## Finding the pressure that gives MgSnO2 (Pm) a chosen volume per atom

In this example we search for a value of the pressure. At that value, the volume per atom of MgSnO2 (Pm) should be 14.9 Å³, give or take 0.1 Å³. We use PBE+D3(BJ) in VASP for every run. Only the following settings can be chosen for a run: 0, 2.5, 5 and 7.5 GPa.

At 0 GPa, the first calculation yields 15.8 Å³. The current value is too high. Here the physics helps, since pressure lowers the volume per atom. The next setting is therefore 5 GPa. It gives 14.3 Å³. Draw a straight line through the last two runs. It reaches the target at about 3.0 GPa. The nearest available setting is 2.5 GPa, which gives 15.0 Å³. We are done. The run at 2.5 GPa gives 15.0 Å³, close enough to 14.9 Å³. In total we needed three runs.

The next table repeats each run from the steps above. The rows follow the order of the runs.

| pressure (GPa) | volume per atom (Å³) |
|---|---|
| 0 | 15.8 |
| 5 | 14.3 |
| 2.5 | 15.0 |